Runs with PBE in VASP were made to find the strain along [001] under uniaxial stress at which Li6BrClO2 (P4/mmm) had a volume per atom of 12.264 Å³, within 0.010 Å³. The set of settings at which runs could be made was restricted to 0, +1.2, +2.4 and +3.6 %.

A first calculation was made at 0 %. The result was 12.199 Å³. Because stretching a crystal usually gives it more volume, a result that was too low indicated which side to search next. The workflow ran +2.4 % and obtained 12.339 Å³. The last two runs, joined by a straight line, pointed to about +1.1 %. At +1.2 %, the closest available setting, the result was 12.269 Å³. With 12.269 Å³ at +1.2 %, the target was met. In total, three runs were made.